**Target density: a search through crystals of three elements**

Aim of this series: pick out, from 13 crystals of three elements, a crystal with a density of 3.12 g/cm³ within 0.30 g/cm³, calculating one candidate at a time with SevenNet-l3i5 in SevenNet. Listed below is the mean atomic mass of each candidate, known in advance.

| candidate | mean atomic mass (u) |
|---|---|
| Ga3Bi2P (Imm2) | 109.7 |
| NiMo6S8 (R-3) | 59.4 |
| CdHg4S5 (Imm2) | 107.5 |
| MnCdO2 (R-3m) | 49.8 |
| ZrWN (P4/nmm) | 96.4 |
| TiSn3O8 (C222) | 44.3 |
| Sr3Hf2O7 (I4/mmm) | 61.0 |
| Li7InO4 (C2/m) | 18.9 |
| TiNi2W (P4/mmm) | 87.3 |
| Zr3GeO8 (P4/mmm) | 39.5 |
| CoNi2Pt (P2/m) | 92.8 |
| Hf4Cr3N7 (C2/m) | 69.1 |
| Cu2GeSe3 (Cc) | 72.8 |

Guide for the choice: in earlier results for crystals of three elements, those with a higher mean atomic mass mostly also had a higher density.

A first calculation on CoNi2Pt gave a density of 12.59 g/cm³. Above target, so the search went to Li7InO4, whose mean atomic mass of 18.9 u is lower. Result: 2.37 g/cm³. To bring the value up toward the target, a higher mean atomic mass was tried: Zr3GeO8, at 39.5 u, which gave 6.01 g/cm³. The search ended without a match. The results so far and the rule guiding the search indicated that the wanted crystal should have a mean atomic mass between 18.9 u and 39.5 u, but none of the untried candidates fell in that range. The closest result was that of Li7InO4, at 2.37 g/cm³.